On the biaxial strain in the (100) plane required for a chosen in-plane stress in ZrHfO4 (P2_1)

Using UPET 0.3.1 at the PET-OMAD-S level, we search for the biaxial strain in the (100) plane at which ZrHfO4 (P2_1) attains an in-plane stress of -5.4 GPa, to within 0.6 GPa. No settings other than -1.6, -0.8, +0.8 and +1.6 % were included in the calculations.

Starting at +0.8 %, we obtain 3.0 GPa.

The present value is too high. Because more stretching needs more tensile stress, the appropriate next setting is -1.6 %, and this yields -5.8 GPa. With -5.8 GPa at -1.6 %, the target is met after two runs.